# Search for the share of Pb replaced by Sn that gives PbS (rock salt) the wanted Poisson's ratio

Here the question is at what share of Pb replaced by Sn the Poisson's ratio of PbS (rock salt) comes to 0.2807 within 0.0005, and it is answered by LDA calculations run in VASP 6.6.1. Only the settings 0, 25, 50, 75 and 100 % were accessible in the calculations.

The first run, at 0 %, gives 0.2769. The first run was made at one end of the available range, and its result was too low. Only settings on one side of it therefore remain, and the next run uses 25 %, which gives 0.2791. A straight line through the last two runs reaches the target at about 43 %. The nearest available setting is 50 %, which gives 0.2817. The settings 25 % and 50 % are neighbours among those available, and the target of 0.2807 lies between their results. Neither result is within the tolerance, however. The closer of the two is 50 %, with 0.2817, and a straight line between the two results reaches 0.2807 at about 40 %.